For CaAgAs (P-62m), we look for the biaxial strain in the (0001) plane that gives a minimum optical phonon frequency of 73.04 cm⁻¹ (within 0.40 cm⁻¹). Calculations with PBE in VASP will tell us. The available settings are -1.6, -0.8, 0, +0.8 and +1.6 %. No values in between can be computed here.

Run one, at 0 %, gives 71.34 cm⁻¹. The result lies below the target. One run gives no direction, so we test −0.8 %. That gives 72.82 cm⁻¹. This is within the tolerance, and the search ends. In total we made two runs.